The minimum optical phonon frequency of CdSnF6 (R-3) as the biaxial strain in the (0001) plane is varied

Using PBE in the unnamed code, we searched for the biaxial strain in the (0001) plane at which CdSnF6 (R-3) has a minimum optical phonon frequency of 59.9 cm⁻¹, within 1.0 cm⁻¹. Only 0, +1.5, +3 and +4.5 % are available as settings for the runs.

The first run, at 0 %, gives 76.0 cm⁻¹. Since the first run used an extreme setting and came out too high, the search could only continue in one direction. +3 % was next and gave 60.1 cm⁻¹. This lies within the tolerance, which ends the search after two runs.